The aim is to find, among 9 crystals of two elements, a crystal whose band gap is 2.744 eV within 0.200 eV. Each candidate is calculated in turn with r2SCAN+D3(BJ) in GPAW. The structures used here had earlier been relaxed with HSE06.

Already available for each candidate is its mean atomic mass, as follows.

\begin{tabular}{lrr}
\hline
candidate & structure & mean atomic mass (u) \\
\hline
MgS & P4\_2/mnm & 28 \\
ZnS & P4\_2/mnm & 49 \\
SiO2 & I4\_1/amd & 20 \\
SiO2 & fluorite & 20 \\
SiO2 & C2/m & 20 \\
InP & wurtzite & 73 \\
BeS & P4\_2/mnm & 21 \\
SiO2 & rutile & 20 \\
CdS & P4\_2/mnm & 72 \\
\hline
\end{tabular}

Earlier results for crystals of two elements show that those with a higher mean atomic mass mostly have a smaller band gap, and this guides the choice.

The search starts with CdS, which gives 1.659 eV. The value falls short, so the next candidate has a lower mean atomic mass: ZnS (49 u), giving 2.771 eV. Its result matches the target of 2.744 eV within the tolerance, and the search stops after two runs.